This section describes a search among 11 crystals of two elements for one whose Debye temperature equals 654.46 K, within 10.00 K. Each candidate is calculated individually with PBEsol in the unnamed code.

The following table gives the mean nearest-neighbour distance of each candidate, taken from previous calculations.

```
candidate             mean nearest-neighbour distance (Å)
Nb3Cu (Cmmm)                                         2.69
Si2Sn (Cm)                                           2.43
AlFe7 (I4/mmm)                                       2.41
NbO2 (rutile)                                        2.01
ScS (NiAs type)                                      2.59
Sc2O3 (Pnma)                                         2.09
Si3P4 (P31c)                                         2.24
Si4Ge (C2/m)                                         2.36
HfC (rock salt)                                      2.30
NbC (rock salt)                                      2.22
Cd2Ge (antifluorite)                                 2.80
```

Earlier results for crystals of two elements show that those with a larger mean nearest-neighbour distance mostly have a lower Debye temperature. This relation is used to guide the choice of candidates.

The first calculation is carried out for HfC and yields a Debye temperature of 549.26 K.

The value lies below the target. The search therefore moves to Sc2O3, whose mean nearest-neighbour distance of 2.09 Å is smaller, and obtains 652.41 K.

This is the crystal that was sought, and the search concludes here.